Calculations with PBE in VASP 6.6.1 are used to find at which strain along [010] under uniaxial stress the uniaxial stress of MnFeCo5Pt (Pmmm) equals -5.27 GPa, within 0.50 GPa. Calculations are available only at -2, -1, +1 and +2 %.

At +1 %, the first calculation gives 2.10 GPa. The value found up to this point is too high. More stretching needs more tensile stress, so the search moves to -2 %, where the result is -5.18 GPa. The result is within the tolerance, and with that the search is complete after two runs.